# A target band gap sought across crystals of space group P1

This entry documents a search among 15 crystals of space group P1 for a band gap of 4.257 eV (tolerance 0.200 eV), evaluating candidates individually with PBEsol in CP2K 2026.2. The geometries used here were obtained from an earlier relaxation with r2SCAN. The following table gives the known mean atomic mass for all candidates.

```json
[
  {"candidate": "Zr3HfO8", "mean atomic mass (u)": 48},
  {"candidate": "CdHg5S6", "mean atomic mass (u)": 109},
  {"candidate": "Zn4TeSe2S", "mean atomic mass (u)": 72},
  {"candidate": "Nb4As3P", "mean atomic mass (u)": 78},
  {"candidate": "Ni2PdSn4", "mean atomic mass (u)": 100},
  {"candidate": "ZrSi3Ge2O12", "mean atomic mass (u)": 28},
  {"candidate": "TaNb5O15", "mean atomic mass (u)": 42},
  {"candidate": "Rb2Au2ICl5", "mean atomic mass (u)": 87},
  {"candidate": "Sr4Ca2Li3Pt3", "mean atomic mass (u)": 86},
  {"candidate": "ZnCu2SnSe3S", "mean atomic mass (u)": 73},
  {"candidate": "Rb2Au2I3Cl3", "mean atomic mass (u)": 105},
  {"candidate": "CdHg5Te6", "mean atomic mass (u)": 157},
  {"candidate": "AlIn5WO12", "mean atomic mass (u)": 51},
  {"candidate": "CdHg5Se6", "mean atomic mass (u)": 132},
  {"candidate": "Al4In2WO12", "mean atomic mass (u)": 38}
]
```

The choice of candidate is guided by earlier results for crystals of space group P1: where the mean atomic mass is higher, the band gap is mostly smaller.

Calculated first, Rb2Au2ICl5 has a band gap of 0.551 eV. Too low, so the search moves to a lower mean atomic mass. ZrSi3Ge2O12, with 28 u, gives 4.367 eV. The search is complete: ZrSi3Ge2O12 reaches 4.367 eV, within the tolerance.